Locating a target maximum zone-centre phonon frequency without LO shift among crystals of space group P4/mmm

The search covers 10 crystals of space group P4/mmm, with a maximum zone-centre phonon frequency without LO shift of 389.54 cm⁻¹, within 20.00 cm⁻¹, as the aim. One candidate at a time is calculated with PBEsol in GPAW.

The volume per atom of each candidate, known from earlier calculations, is listed below.

```json
[
  {"candidate": "Mg4GeC", "volume per atom (Å³)": 17.3},
  {"candidate": "CsCd4P3", "volume per atom (Å³)": 25.1},
  {"candidate": "TiAl5Cu", "volume per atom (Å³)": 15.6},
  {"candidate": "HfTiB2", "volume per atom (Å³)": 12.7},
  {"candidate": "Al2PtRh", "volume per atom (Å³)": 13.8},
  {"candidate": "Cd2TeSe", "volume per atom (Å³)": 24.6},
  {"candidate": "MnZn2Au", "volume per atom (Å³)": 14.1},
  {"candidate": "TaMoC2", "volume per atom (Å³)": 10.6},
  {"candidate": "TiTaW2Mo4", "volume per atom (Å³)": 15.6},
  {"candidate": "Ti2RuMo", "volume per atom (Å³)": 14.7}
]
```

Earlier results for crystals of space group P4/mmm show that those with a larger volume per atom mostly have a lower maximum zone-centre phonon frequency without LO shift. The choice of candidate follows this rule. For Ti2RuMo, the first candidate, the maximum zone-centre phonon frequency without LO shift comes out as 330.88 cm⁻¹. The result is too low, which points to a smaller volume per atom. The next candidate is therefore HfTiB2, with a volume per atom of 12.7 Å³, and it gives 636.81 cm⁻¹. A straight line through the two latest results suggests a volume per atom near 14.3 Å³. The remaining crystal closest to it is MnZn2Au (14.1 Å³), with a result of 238.39 cm⁻¹. The last two results, joined by a straight line, point to a volume per atom of about 13.6 Å³. Of the remaining crystals, Al2PtRh, with 13.8 Å³, is closest and gives 386.77 cm⁻¹. This crystal is therefore the one sought, found after four runs.